**Selecting among crystals of space group Amm2 that contain silicon by maximum zone-centre phonon frequency without LO shift**

We screened 10 crystals of space group Amm2 that contain silicon for a maximum zone-centre phonon frequency without LO shift of 409.85 cm⁻¹, within 20.00 cm⁻¹, by calculating one candidate at a time with PBE in VASP.

Earlier calculations had provided the volume per atom for every candidate, as summarised in the following table.

| candidate | volume per atom (Å³) |
|---|---|
| SiPN3 | 11.02 |
| Zr3Ru2WSi3 | 16.27 |
| Si3Ge4Pb | 24.39 |
| YbZrSi2 | 19.90 |
| YbScSi2 | 20.50 |
| Ca2AgSi | 25.47 |
| Si3Ge4Sn | 23.77 |
| SiGe7 | 23.34 |
| Pd5PtSi3 | 14.53 |
| GeSiO3 | 12.18 |

Candidates were chosen according to earlier findings for crystals of space group Amm2 that contain silicon, in which a larger volume per atom mostly accompanied a lower maximum zone-centre phonon frequency without LO shift.

1. We began with YbScSi2, which gave 384.06 cm⁻¹.
2. As the result was too low, YbZrSi2 followed, with a smaller volume per atom of 19.90 Å³. It gave 375.69 cm⁻¹.
3. With YbZrSi2, the result moved in the wrong direction, which indicated that the volume per atom was not all that counted. Further candidates were calculated. Since the value fell short of the target, the next candidate was chosen with a smaller volume per atom. The calculation for Zr3Ru2WSi3 (16.27 Å³) yielded 400.92 cm⁻¹.

The search among crystals ended here, as this candidate matched the target within the tolerance.